**Finding the pressure that gives Os (hcp) a chosen volume per atom**

For Os (hcp), a volume per atom of 13.686 Å³ is targeted, with a tolerance of 0.010 Å³. The pressure is varied, and each setting is calculated with PBEsol in VASP. The calculations are available only at the following settings: 0, 2.5, 5 and 7.5 GPa.

Starting at 5 GPa, the calculation returns 13.753 Å³. It is known that pressure lowers the volume per atom. With the current value too high, this fixes the side on which the next setting lies. The run at 7.5 GPa gave 13.680 Å³. With this result, the target of 13.686 Å³ is met within the tolerance. The search is complete. Between the runs, the value 13.686 Å³ is crossed at about 7.29 GPa, according to interpolation.